At which biaxial strain in the (10-10) plane does the in-plane stress of Cs2CdSe2O6 (R-3m) come to 1.2 GPa, within 0.1 GPa? I settle this with LDA calculations in VASP. The set of settings I can compute is fixed to -1.5, -0.75, +0.75 and +1.5 %, and no other setting can be checked.

I start at −1.5 %. The result is −1.4 GPa. So far the value is too low. It is known that more stretching needs more tensile stress. I therefore choose +0.75 % as the next setting and obtain 0.6 GPa.

Drawing a straight line through the last two runs puts the target at roughly +1.42 %. I take +1.5 %, the nearest available, and get 1.2 GPa. The result lies within the tolerance. I end the search after three runs.